The question considered here is at which share of In replaced by Al the lattice parameter c of In2O3 (C2/m) reaches 6.9163 Å, to within 0.0600 Å. It is answered by calculations with SevenNet-l3i5 in SevenNet. It should be understood that results can be obtained solely at 0, 25, 50, 75 and 100 %.

The search begins at 100 %, where the value obtained is 5.6718 Å. The next run uses 50 % and gives 5.9802 Å. It was chosen because the first run, at a setting at one end of the range, had given a value that was too low, which left only settings on one side. Proceeding further in the same direction, the next run is made at 0 %. It gives 6.9030 Å. This result agrees with the target of 6.9163 Å within the tolerance, and the search ends after three runs.